Matching a target elastic constant C12 within crystals of two elements

Among 8 crystals of two elements we look for a crystal whose elastic constant C12 is 33.68 GPa to within 0.80 GPa. Each candidate is calculated separately with Stillinger-Weber, using LAMMPS 22 Jul 2025. Earlier calculations have already determined the volume per atom of each candidate. These values are listed here.

\begin{tabular}{lr}
\hline
candidate & volume per atom (Å³) \\
\hline
HgS (wurtzite) & 25.13 \\
HgTe (wurtzite) & 33.70 \\
HgSe (wurtzite) & 28.15 \\
HgSe (zinc blende) & 28.15 \\
ZnSe (P6\_3mc) & 22.77 \\
CdS (zinc blende) & 24.83 \\
CdSe (wurtzite) & 27.68 \\
ZnS (P6\_3mc) & 19.74 \\
\hline
\end{tabular}

For crystals of two elements, earlier results suggest that a larger volume per atom usually comes with a lower elastic constant C12, so the choice follows that trend.

For HgS, chosen first, the result is 54.02 GPa. The result is above the target. The next candidate should have a larger volume per atom, and HgTe (volume per atom 33.70 Å³) gives 33.65 GPa. The search ends here after two runs: this crystal meets the target.